The target is an effective electron mass of 3.07 mₑ for Sc2SeO2 (I4/mmm), with a tolerance of 0.04 mₑ. We vary the pressure and compute each setting with PBEsol in the unnamed code. We restrict the calculations to the settings 0, 5, 10 and 15 GPa, since the setup admits no others.

We start at 0 GPa and obtain 2.92 mₑ. With the first setting at the edge of the range and its value too low, the search has only one direction to go. It proceeds to 5 GPa, which gives 3.07 mₑ. The result meets the target of 3.07 mₑ within the tolerance, so the search stops here.